We have 12 crystals of two elements. We want one with a minimum direct gap of 1.22 eV, give or take 0.20 eV. Each candidate is calculated in turn, using LDA in GPAW. Before these calculations, each structure was relaxed with HSE06. The table below lists the mean atomic mass of each candidate. These values are already known.

```
candidate	mean atomic mass (u)
ZrO2 (Pbcn)	41
SiO2 (I4_1/amd)	20
SnS (Cmcm)	75
Li2O (antifluorite)	10
SiSn (P6_3mc)	73
InP (wurtzite)	73
BeS (P4_2/mnm)	21
In2O3 (R-3c)	56
WO3 (ReO3 type)	58
GaN (wurtzite)	42
SiO2 (rutile)	20
ZrO2 (Pca2_1)	41
```

Among crystals of two elements, a higher mean atomic mass mostly goes with a smaller minimum direct gap. This guides our choice.

First up: ZrO2 (Pbcn). We get a minimum direct gap of 4.22 eV. Since the value exceeds the target, the next candidate should have a higher mean atomic mass. This is SiSn, at 73 u, which yields 0.26 eV. Fit a straight line to the last two points. The target falls at a mean atomic mass of roughly 65 u. We pick WO3 (58 u), the nearest one left. We get 1.30 eV. That is our crystal. In total we made three runs.